# Which of the crystals of space group Pmm2 has the wanted formation energy

Problem: which of 11 crystals of space group Pmm2 has a formation energy of -1.015 eV/atom, to within 0.070 eV/atom? We calculate the formation energy with PBE in SIESTA, one candidate at a time. Before starting, it helps to collect what earlier calculations tell us about the mean nearest-neighbour distance of each candidate:

```
candidate   mean nearest-neighbour distance (Å)
Cu7Pd                                     2.548
PtIrSi2                                   2.464
NbCrN2                                    2.124
InAgAu2                                   2.914
Hf2Ti2CN3                                 2.190
RbCd3HgAs3                                2.897
BaSrTi2O6                                 2.086
AuSn2BiO6                                 2.133
Ag5AuSn2                                  2.963
BC2N                                      1.556
CsAlSO                                    2.247
```

For crystals of space group Pmm2, earlier results suggest a simple rule: a larger mean nearest-neighbour distance usually means a higher formation energy. We let this rule steer the search.

We start with RbCd3HgAs3 and obtain -0.234 eV/atom. The value exceeds the target, so Cu7Pd, with a smaller mean nearest-neighbour distance of 2.548 Å, comes next and gives -0.018 eV/atom. Here the trend breaks down: Cu7Pd ends up further from the target. We keep in mind that the mean nearest-neighbour distance is only a rough guide and continue. Since the result is above the target, we look for a smaller mean nearest-neighbour distance. NbCrN2, at 2.124 Å, gives -0.967 eV/atom. That makes it the crystal we set out to find.